At which biaxial strain in the (001) plane does the strain normal to the plane of CaCdCo4O8 (F-43m) come to 2.3 %, within 0.3 %? Calculations with SevenNet-0, run in SevenNet 0.13.0, are used to settle this. Calculations are limited to a fixed set of settings, namely -2, -1, +1 and +2 %.

The search begins at +1 %, where the calculation gives −1.7 %.

The value obtained so far is too low. Because a crystal that is stretched in a plane usually gets thinner across it, the search moves to −1 %, which gives 1.6 %.

The value approached the target but did not reach it, so the next run is made further along, at −2 %, giving 3.3 %.

The settings −2 % and −1 % are neighbours among those available, and the target of 2.3 % lies between their results, yet neither result falls within the tolerance. The closest is −1 %, with 1.6 %. A straight line between the two results reaches the target at about −1.4 %.